## Screening crystals of space group P4/mmm that contain oxygen for a target transverse speed of sound

The task is to find, among 12 crystals of space group P4/mmm that contain oxygen, a crystal whose transverse speed of sound is 4.22 km/s, with a tolerance of 0.04 km/s. Each candidate is calculated in turn using PBEsol in VASP. The mean atomic mass is already known for every candidate and is listed in the table below.

| candidate | mean atomic mass (u) |
|---|---|
| SrCaO2 | 39.92 |
| BaNaTa2O6 | 61.82 |
| ScPb2SbO6 | 67.71 |
| Ba2SO | 80.68 |
| BaSn2PbO6 | 67.79 |
| CaCuO2 | 33.91 |
| Lu2ScAlO6 | 51.79 |
| BaSbPO2 | 64.41 |
| CaFeO2 | 31.98 |
| Ba4ZrHf2TiO12 | 61.87 |
| Ba2ZrSnO6 | 58.06 |
| Ba2ZrPbO6 | 66.91 |

Within crystals of space group P4/mmm that contain oxygen, earlier calculations suggest that a higher mean atomic mass usually comes with a lower transverse speed of sound. That tendency guides which candidate is tried next.

1. First, CaCuO2 is calculated, giving 3.79 km/s.
2. Since the value falls short of the target, the next candidate should have a lower mean atomic mass. This is CaFeO2, at 31.98 u, which yields 4.24 km/s.

Since this agrees with 4.22 km/s, the crystal sought has been found, after two runs.